# Picking from crystals of space group Pm that contain oxygen by formation energy

Candidates are 8 crystals of space group Pm that contain oxygen. Want formation energy at -0.537 eV/atom, within 0.050 eV/atom. r2SCAN+rVV10 in VASP 6.6.1, one at a time. The table lists the mean nearest-neighbour distance for each candidate. These values come from earlier calculations.

| candidate | mean nearest-neighbour distance (Å) |
|---|---|
| Ge4TeSeO2 | 2.22 |
| Mg2ZnSn3O6 | 2.03 |
| Sn4Te2Se3S2O | 2.57 |
| Sn4Te2Se3SO2 | 2.41 |
| Mg2ZnCu3O6 | 1.96 |
| Sn4Te2Se3O3 | 2.37 |
| WMoO6 | 1.78 |
| Mg2ZnGe3O6 | 1.91 |

Among crystals of space group Pm that contain oxygen, earlier results link a larger mean nearest-neighbour distance to a higher formation energy in most cases. The choice follows this.

Run 1 is Mg2ZnGe3O6. Its formation energy comes out at -1.744 eV/atom. Under target, so larger mean nearest-neighbour distance next. Candidate Sn4Te2Se3O3, mean nearest-neighbour distance 2.37 Å. Result: -0.655 eV/atom. From the last two results, a straight line points to a mean nearest-neighbour distance of about 2.42 Å. Ran Sn4Te2Se3SO2 (2.41 Å): -0.536 eV/atom. That matches the target of -0.537 eV/atom. This is the crystal we looked for.